We wish to determine the biaxial strain in the (001) plane for which HfTiO4 (Pmmm) has a minimum direct gap of 2.256 eV, allowing a tolerance of 0.007 eV. Each trial is a calculation with r2SCAN, carried out in GPAW. Calculations are available only at the following settings: -2, -1, 0, +1 and +2 %.

The calculation at −1 %, our starting point, gives 2.329 eV. Because the value is too high and its dependence on the setting is not yet known, a second run follows at −2 %. It gives 2.359 eV. Drawing a straight line through the two most recent points, we expect the target at roughly +1.4 %. The closest setting we can use is +1 %. It gives 2.257 eV. This value is close enough to 2.256 eV, and the search is complete after three runs.